Here 8 crystals of space group Pc that contain nitrogen are screened for a band gap of 0.4 eV, within 0.1 eV. The band gap of each candidate is computed separately with PBEsol in Quantum ESPRESSO.

Earlier calculations give the volume per atom of every candidate. These values are collected in the table below.

```
candidate	volume per atom (Å³)
Zn2GeSnN4	12.3
AlIn3N4	14.0
ZrWN2O2	10.9
Mg2SiGeN4	11.2
AlGaIn2N4	13.0
HfWN2O2	10.8
MgZnSi2N4	10.5
ScIn3N4	15.1
```

The choice of candidates rests on earlier results for crystals of space group Pc that contain nitrogen. In these, the band gap is mostly smaller where the volume per atom is larger.

Beginning with AlGaIn2N4, the calculated band gap is 0.9 eV.

Since the result lies above the target, a crystal with a larger volume per atom is taken next: AlIn3N4, at 14.0 Å³, which gives 0.4 eV.

This crystal is therefore the one that was sought.